Using LAMMPS at the rigid-ion Morse level, we searched for the biaxial strain in the (0001) plane giving Al2O3 (R-3c) a volume per atom of 8.240 Å³, within 0.010 Å³. Calculations can only be run at the following settings: -0.8, 0, +0.8 and +1.6 %.

At 0 % the result is 8.337 Å³. So far the result is too high, and stretching a crystal usually gives it more volume. That points to −0.8 %, which gives 8.244 Å³. This is close enough to 8.240 Å³, and the search ends after two runs.